Target band gap among crystals of three elements

The question here is which of the 8 crystals of three elements comes to a band gap of 6.10 eV, to within 0.20 eV. Calculations are done one candidate at a time, with r2SCAN+D3(BJ) in VASP. Before these calculations, all geometries had been optimised using r2SCAN.

Known values of mean atomic mass for all candidates:

```
candidate         mean atomic mass (u)
SrZn2N2 (P-3m1)                  49.28
In5Cu6Ag (P3m1)                  88.60
KClO3 (P2_1/m)                   24.51
CaCO3 (Pnma)                     20.02
Li2SiO3 (Cmc2_1)                 14.99
In4PN3 (Pmm2)                    66.53
InAgSn (P3m1)                   113.80
In3SbAs2 (P2/m)                 102.68
```

For crystals of three elements, earlier results link a higher mean atomic mass to a smaller band gap in most cases, so candidates were chosen with this in mind.

The search begins with In4PN3, whose band gap comes out at 0.00 eV. As the result falls short of the target, the next candidate has a lower mean atomic mass. CaCO3 (20.02 u) yields 5.45 eV. The value is below the target, so Li2SiO3 is chosen for its lower mean atomic mass of 14.99 u. Its result is 6.12 eV. This crystal meets the target within the tolerance, and the search finished after three runs.